One at a time, 12 crystals that contain lithium are calculated with PET-OMat-S in UPET 0.3.1 until one shows a density of 5.93 g/cm³, within 0.20 g/cm³. The table below lists the mean atomic mass, already known, for each candidate.

```json
[
  {"candidate": "Li6Hf2O7", "structure": "C2/c", "mean atomic mass (u)": 34},
  {"candidate": "LiScTeS", "structure": "Pmm2", "mean atomic mass (u)": 53},
  {"candidate": "Li3In", "structure": "Fm-3m", "mean atomic mass (u)": 34},
  {"candidate": "Li5PO", "structure": "F-43m", "mean atomic mass (u)": 12},
  {"candidate": "Li4SeS", "structure": "P4/mmm", "mean atomic mass (u)": 23},
  {"candidate": "CsLiBrCl", "structure": "P4/nmm", "mean atomic mass (u)": 64},
  {"candidate": "Li3Cu", "structure": "Cu3Au type", "mean atomic mass (u)": 21},
  {"candidate": "LiZrTa", "structure": "P6_3/mmc", "mean atomic mass (u)": 93},
  {"candidate": "LiAg", "structure": "CsCl type", "mean atomic mass (u)": 57},
  {"candidate": "LiFe6Si4", "structure": "R-3m", "mean atomic mass (u)": 41},
  {"candidate": "Li2Mg3Au", "structure": "P-3m1", "mean atomic mass (u)": 47},
  {"candidate": "Li2IrWO6", "structure": "R-3", "mean atomic mass (u)": 49}
]
```

The choice is guided by earlier results for crystals that contain lithium: in these, a higher mean atomic mass mostly comes with a higher density. Calculated first, Li2IrWO6 gives 7.74 g/cm³. With the result above the target, Li6Hf2O7 is chosen for its lower mean atomic mass of 34 u. It gives 5.44 g/cm³. With the result below the target, LiFe6Si4 is chosen for its higher mean atomic mass of 41 u. It gives 5.80 g/cm³. Since this is within the tolerance of the target value, this crystal is the one that was looked for, found after three runs.